# Band gap of GaInP2 (R3m) as a function of pressure

At which pressure does the band gap of GaInP2 (R3m) reach 0.99 eV, within 0.01 eV? We answer this with PBE calculations in FLEUR MaX-R8.1. Before these calculations, each structure was relaxed with PBEsol. Calculations are available only at 0, 1.5, 3 and 4.5 GPa.

A first calculation at 3 GPa yields 0.91 eV. Too low, but the trend is not yet known. A second run at 4.5 GPa yields 0.99 eV. This meets the target of 0.99 eV within tolerance, ending the search after two runs.